This section describes a search for the pressure at which the calculated maximum zone-centre phonon frequency without LO shift of Mg2GeO4 (spinel) equals 879.8 cm⁻¹ within 3.0 cm⁻¹. All runs used rigid-ion Morse as implemented in LAMMPS. Runs are available at 0, 3, 6 and 9 GPa and at no other settings.

A calculation at 6 GPa gives a value of 913.1 cm⁻¹. This is too high, and since a single run does not indicate which direction to take, a second run was performed at 3 GPa. It gives 896.1 cm⁻¹. A linear estimate based on the last two points places the target near 0.1 GPa. We therefore ran at 0 GPa, the closest setting available, and obtained 878.2 cm⁻¹. With the target of 879.8 cm⁻¹ now matched within the tolerance, the search ends after three runs.